Using VASP 6.6.1 with r2SCAN, we search for the strain along [010] under uniaxial stress that brings the density of HfTiIr2Si4 (Pm) to 10.22 g/cm³ within 0.01 g/cm³. The accessible settings are restricted to -3, -2, -1 and 0 %.

The first run, at 0 %, gives 10.18 g/cm³. Because stretching a crystal usually lowers its density, a value that is too low points to -2 %. It gives 10.26 g/cm³.

From a straight line through the last two points, the target lies near -1.0 %. The run at -1 %, closest to it, yields 10.23 g/cm³. This is within tolerance, and the search ends.